**Searching crystals that contain tungsten for a wanted volume per atom**

Question: which of the 9 crystals that contain tungsten reaches a volume per atom of 9.87 Å³, within 0.20 Å³? It is answered by calculating one candidate at a time with r2SCAN in VASP 6.6.1.

Known in advance is the mean atomic mass of every candidate:

| candidate | structure | mean atomic mass (u) |
|---|---|---|
| NaWO2 | R-3m | 60 |
| ZrW4N5 | I4/m | 90 |
| Ta2W3MoC6 | Cm | 90 |
| TaNb2AlW4 | P4/mmm | 141 |
| Nb3AlPtW3 | R3 | 132 |
| Ti4WC2N3 | R3m | 44 |
| Ti3WSi2Ge2 | Pm | 66 |
| WP | NiAs type | 107 |
| Co2Cu3IrWMo | Pm | 98 |

To choose the next candidate, use the trend seen earlier for crystals that contain tungsten: those with a higher mean atomic mass mostly have a larger volume per atom.

For Nb3AlPtW3, the first candidate, the calculation gives 16.39 Å³.

Above the target: a lower mean atomic mass is needed, and NaWO2, at 60 u, gives 10.31 Å³.

Too high. Next is Ti4WC2N3, chosen for its lower mean atomic mass of 44 u, and it gives 9.87 Å³.

Since this result meets the target within the tolerance, this crystal is the answer.